The question here is the biaxial strain in the (001) plane at which the mean nearest-neighbour distance of PbF2 (Pnma) comes to 2.4168 Å, within 0.0010 Å. It is answered by calculations with PBEsol in VASP. Calculations can be done at 0, +1.2, +2.4 and +3.6 % and at no other setting.

The first value, obtained at +1.2 %, is 2.4233 Å. The value is too high. Since a single run does not show the direction, a second one follows at 0 % and gives 2.4322 Å. By a linear estimate from the last two runs, the target lies at about +2.1 %. The next run is at +2.4 %, the nearest available setting, and gives 2.4167 Å. The result lies close enough to 2.4168 Å, so the search stops after three runs.